The aim was to find the share of P replaced by As at which the lattice parameter a of In4SbP3 (P-43m) reached 6.0658 Å, within 0.0080 Å. Calculations with PET-MAD-S 1.6 in UPET were used. Runs were possible only at 0, 33.3, 66.7 and 100 %.

The search started at 66.7 %, which gave 6.1616 Å.

One run above the target left the direction open, so the next was made at 0 %. It gave 6.0612 Å. The result fell inside the tolerance, so no further runs were made. The search took two runs.